Adjusting thickness of a film with (11-20) faces to reach a set ionisation energy for AlAs (wurtzite)

Calculations with MS2 in GPAW 26.7.0 are used to find the thickness of a film with (11-20) faces at which the ionisation energy of AlAs (wurtzite) equals 5.796 eV to within 0.020 eV. The geometries were taken from a previous relaxation with PBE. Calculations are restricted to the settings 4, 8.1, 12.1 and 16.2 Å.

A first run at 16.2 Å gives a value of 5.590 eV.
Setting 12.1 Å was chosen next. The first run, at the end of the available range, had given a value below the target, which leaves only settings on one side. The run with 12.1 Å gives 5.662 eV.
The last step went the right way but not far enough. The next run, at 8.1 Å, gives 5.797 eV.
This agrees with the target within tolerance, which ends the search.